# Finding the biaxial strain in the (001) plane that gives ZrTiPb2O6 (P4mm) a chosen minimum direct gap

I tried to determine the biaxial strain in the (001) plane at which ZrTiPb2O6 (P4mm) reaches a minimum direct gap of 1.934 eV, allowing a deviation of 0.020 eV. All runs were done with AM05 in VASP 6.6.1. I could only run the calculations at -0.8, 0, +0.8 and +1.6 %.

I began with a run at 0 %, which gave 2.097 eV. The value was above the target, but with only one run I did not know in which direction to change the setting. I therefore tried -0.8 % next and got 2.237 eV. Using the last two runs for a linear estimate, I expected the target at roughly +0.93 %. At +0.8 %, the closest setting I had, the result was 1.998 eV. The straight line through the two most recent points meets the target at about +1.23 %, so I chose +1.6 % as the nearest possible setting. This gave 1.921 eV. That is close enough to the target of 1.934 eV, and the search ended after four runs.